# Value of the biaxial strain in the (001) plane for a chosen density in Hf2Ti3C2N3 (I4/mmm)

At which biaxial strain in the (001) plane does the density of Hf2Ti3C2N3 (I4/mmm) reach 8.438 g/cm³, within 0.020 g/cm³? LAK calculations in VASP answer this. Calculations are available only at the following settings: 0, +0.8, +1.6 and +2.4 %.

The run at 0 % comes first and gives 8.542 g/cm³.

Because stretching a crystal usually lowers its density and the value so far is too high, +1.6 % is the setting to try next. It gives 8.330 g/cm³.

Drawing a straight line through the last two results puts the target near +0.78 %. At +0.8 %, the nearest setting, the value is 8.435 g/cm³.

The value falls inside the tolerance around the target, 8.438 g/cm³, and the search ends.

All runs, in the order performed, are collected in the table below.

| strain (%) | density (g/cm³) |
|---|---|
| 0 | 8.542 |
| 1.6 | 8.330 |
| 0.8 | 8.435 |